Which biaxial strain in the (11-20) plane brings the volume per atom of SnPbTeS (R3m) to a set value?

Which biaxial strain in the (11-20) plane gives SnPbTeS (R3m) a volume per atom of 29.62 Å³, to within 0.07 Å³? Runs with PET-OMat-S in UPET settle the question. For this task, you pick your runs from -1.2, 0, +1.2 and +2.4 % and from nothing else.

The search begins at 0 %, which gives 29.99 Å³.

The current value is too high. From physics we know that stretching a crystal usually gives it more volume, so -1.2 % is the sensible next choice. It yields 29.58 Å³.

The value is within the tolerance, and the search ends after two runs.